**Searching crystals of space group Amm2 for a target longitudinal speed of sound**

Which of 12 crystals of space group Amm2 has a longitudinal speed of sound of 3.485 km/s, within 0.100 km/s? To find out, we calculate the longitudinal speed of sound with MACE-MPA-0 in MACE 0.3.16 for one candidate after another. Each candidate's mean atomic mass is known in advance and appears in the table below.

```
candidate	mean atomic mass (u)
Al4AsP3	34.47
Zr4MnAl7	50.73
Al4SiSnO10	25.92
GaIn3Sb4	112.65
Mn3Al2Re	67.50
Ta2NbCN2	82.47
KScZr2O6	36.25
MgMn5Ir2	85.43
Sc5HfFeSb2	78.07
AlGa3Sb2As2	78.69
Ge7C	65.05
TaNbN2	75.47
```

The choice is guided by what earlier results show for crystals of space group Amm2: where the mean atomic mass is higher, the longitudinal speed of sound is mostly lower. We start with Mn3Al2Re. Its longitudinal speed of sound is 5.747 km/s. The value is too high, which points to a higher mean atomic mass. The next choice, GaIn3Sb4 at 112.65 u, yields 3.542 km/s. This crystal meets the target of 3.485 km/s, and the search stops after two runs.